The task is to find the biaxial strain in the (010) plane at which the strain normal to the plane of ZrTiSi4 (F222) reaches −0.636 %, within 0.060 %. We answer it with PET-OMat-S calculations in UPET. Here the available settings are -1.6, -0.8, +0.8 and +1.6 %, and results exist for no others.

A first calculation at +0.8 % yields −0.315 %. We know that a crystal that is stretched in a plane usually gets thinner across it. With the value so far too high, this tells us to continue with +1.6 %, and that run yields −0.609 %. That is close enough to the target, and the search is complete after two runs.